**Identification of a crystal with a given density among crystals of two elements**

It was to be determined which of 9 crystals of two elements has a density of 12.551 g/cm³ within 0.300 g/cm³. Candidates were calculated one after the other using VASP 6.6.1 at the PW91 level.

The table below gives the previously known mean atomic mass of each candidate.

```
candidate         mean atomic mass (u)
LiAl (Fd-3m)                      17.0
ZrPt (CsCl type)                 143.2
HfO2 (Pca2_1)                     70.2
InN (wurtzite)                    64.4
Ti3Sn (Fm-3m)                     65.6
SiGe (R-3m)                       50.4
OsS2 (rutile)                     84.8
Ge3N4 (P6_3/m)                    39.1
Si7Ge (P-43m)                     33.7
```

Since, for crystals of two elements, a higher mean atomic mass has mostly been accompanied by a higher density in earlier results, candidates are chosen with this in view.

1. A first calculation for Ge3N4 gave 4.999 g/cm³.
2. The value falls short of the target. Accordingly, ZrPt, whose mean atomic mass is higher at 143.2 u, was calculated next and yielded 12.546 g/cm³.

This crystal is therefore the one that was sought, and the search is ended.